For Sc5Al3N8 (R-3m), which pressure gives a lattice parameter c of 58.9757 Å? Within 0.0500 Å is close enough. Calculations with PBEsol in VASP will tell. Runs are only possible at 0, 4, 8 and 12 GPa.

Run one, at 0 GPa, returns 59.6106 Å.

The current value is too high. It is known that pressure usually shortens the lattice parameters. This points towards 8 GPa, which gives 58.9664 Å.

The target is met, so the search finishes.

An interpolation between the runs puts the exact value of 58.9757 Å at roughly 7.88 GPa.